The task is to find, among 10 crystals of space group Pnma, one with a formation energy of -0.95 eV/atom, give or take 0.10 eV/atom. Each candidate is calculated in turn with PBE+U in VASP 6.6.1. The following table lists the known mean atomic mass of each candidate:

```
candidate,mean atomic mass (u)
BaVTlO4,65
GdAl3Ni,59
LiGdO2,49
RbVO2F2,34
GdAu2Sn4,147
EuAl2Ge,70
ErVO3,53
YNiBO4,32
YCoO3,39
Ba2EuInP3,91
```

Earlier results for crystals of space group Pnma show a pattern. Those with a higher mean atomic mass mostly have a higher formation energy. That helps steer the search.

1. The first candidate is RbVO2F2. Its formation energy comes out at -2.71 eV/atom.
2. This is below the target. A candidate with a higher mean atomic mass should help, and Ba2EuInP3 has one, at 91 u. Its result is -0.96 eV/atom.

This crystal matches -0.95 eV/atom closely enough. The search is over.